The question is which biaxial strain in the (010) plane brings the density of TiNiSi2 (P4/mmm) to 5.174 g/cm³, within 0.006 g/cm³. Calculations with SevenNet-l3i5 in SevenNet answer it. The available settings are -0.75, 0, +0.75 and +1.5 %. No others can be run.

The search starts at +0.75 %. The result is 5.210 g/cm³.

The value so far is too high. It is known that stretching a crystal usually lowers its density. This points to +1.5 %. The run there gave 5.173 g/cm³.

The result lies within the tolerance. No further runs are needed.